### Screening of crystals of space group C2/m for a target value of minimum direct gap

The aim is to identify which of 9 crystals of space group C2/m has a minimum direct gap of 1.35 eV, within 0.09 eV. The minimum direct gap is calculated for one candidate at a time with PBE in the unnamed plane-wave code.

For each candidate, the formation energy has been obtained in earlier calculations. These values are listed here.

<table>
<tr><th>candidate</th><th>formation energy (eV/atom)</th></tr>
<tr><td>SiPb2N2Cl2</td><td>-0.37</td></tr>
<tr><td>Sb4Te3Se3</td><td>-0.18</td></tr>
<tr><td>Ga4GeS8</td><td>-0.46</td></tr>
<tr><td>Y2Si2O7</td><td>-3.23</td></tr>
<tr><td>SiGe3</td><td>0.01</td></tr>
<tr><td>Sc4AlN5</td><td>-1.69</td></tr>
<tr><td>YSc4AlN6</td><td>-1.63</td></tr>
<tr><td>HfTiZn2O6</td><td>-2.45</td></tr>
<tr><td>Ga3AlN4</td><td>-0.25</td></tr>
</table>

For crystals of space group C2/m, earlier results indicate that the minimum direct gap is mostly smaller where the formation energy is higher. The candidates are chosen on this basis.

A first calculation for YSc4AlN6 gave a minimum direct gap of 0.70 eV.

To bring the value up, the next pick had a lower formation energy. It was HfTiZn2O6, whose formation energy was -2.45 eV/atom, and the result was 2.54 eV.

Joining the last two results by a straight line, the target corresponds to a formation energy of approximately -1.92 eV/atom. The calculation for Sc4AlN5, the nearest remaining candidate at -1.69 eV/atom, gave 1.34 eV.

The value falls within the tolerance, so the search was stopped at this crystal.